At which biaxial strain in the (11-20) plane does the minimum direct gap of Ga5InN6 (R3) reach 1.16 eV, to within 0.02 eV? Calculations with PBE in VASP can answer that. The calculations can only be run at a fixed set of settings: -0.8, 0, +0.8 and +1.6 %.

Starting at 0 %, the calculation gives 1.20 eV.
The value is above the target. With a single point the direction is unclear, so the next run is at +1.6 %, giving 0.97 eV.
The target lies between the results at 0 % and +1.6 %, so the next run is at +0.8 %, between the two. It gives 1.09 eV.
Neither 0 % nor +0.8 % lands within the tolerance, although these neighbouring settings give results on either side of 1.16 eV. The nearer one is 0 %, with 1.20 eV. Interpolating in a straight line, the target would be reached at about +0.29 %.